## Locating the biaxial strain in the (0001) plane at which Mo4Se7S (P3m1) attains a required volume per atom

The aim here is to find the biaxial strain in the (0001) plane for which Mo4Se7S (P3m1) has a volume per atom of 19.90 Å³, to within 0.05 Å³. Calculations were carried out with VASP at the PBE+D3(BJ) level. Runs are available at -1.6, -0.8, 0, +0.8 and +1.6 % and at no other settings.

Starting at 0 %, we obtain 19.41 Å³. The current value is too low. As stretching a crystal usually gives it more volume, the appropriate next setting is +0.8 %, and this yields 19.66 Å³. A straight line through the last two runs reaches the target at about +1.57 %. The nearest available setting is +1.6 %, which gives 19.91 Å³. This lies within the tolerance, and the search ends here.